The aim is to find the pressure at which the maximum zone-centre phonon frequency without LO shift of HfNiSi (half-Heusler) reaches 342.30 cm⁻¹, within 2.00 cm⁻¹. Calculations with PBE in Quantum ESPRESSO 7.5 are used to answer this. The choice is limited to 0, 4, 8 and 16 GPa, because runs were possible only at these settings.

The search begins at 0 GPa, and the result there is 294.06 cm⁻¹. With the first run at the limit of the range and its value too low, only the settings on the far side were left to try. 4 GPa came next and gave 307.84 cm⁻¹. A straight line through the last two runs reaches the target at about 14.0 GPa. The nearest available setting is 16 GPa, which gives 341.09 cm⁻¹. The difference from the target is within the tolerance, and the search was complete after three runs.